Aim: find among 12 films that contain carbon one whose electron affinity is 2.6 eV, within 0.1 eV. Candidates are run one by one with LDA in CP2K. The table below gives the band gap of every candidate, taken from earlier calculations.

```
candidate,crystal structure,film,band gap (eV)
Mg2C(111),antifluorite,18.8 Å,1.177
Al2CS(11-20),R3m,6.9 Å,1.058
GeSn2C(11-20),R3m,5.9 Å,0.197
Si3Ge2C(11-20),P3m1,3.6 Å,0.599
Si5SnC6(10-10),P31m,9.5 Å,1.715
RbPC2N2(100),–,"9 Å, P at the surface",2.880
Si2Ge2SnC(100),Imm2,3.6 Å,0.934
CdCN2(10-10),R-3m,6.1 Å,0.552
RbAsC2N2(100),–,"9 Å, As at the surface",2.439
SiC(110),zinc blende,"4.6 Å, H-capped",2.628
SiGePbC(11-20),P3m1,3.8 Å,0.763
RbC2N3(100),–,"9 Å, N at the surface",4.340
```

As a guide: in earlier results for films that contain carbon, a larger band gap usually came with a smaller electron affinity.

The first candidate is RbPC2N2(100), and its electron affinity comes out as 2.4 eV. As the result is below the target, the next candidate should have a smaller band gap. SiC(110), at 2.628 eV, comes out at 2.6 eV. This is the crystal we were looking for, so the search stops here.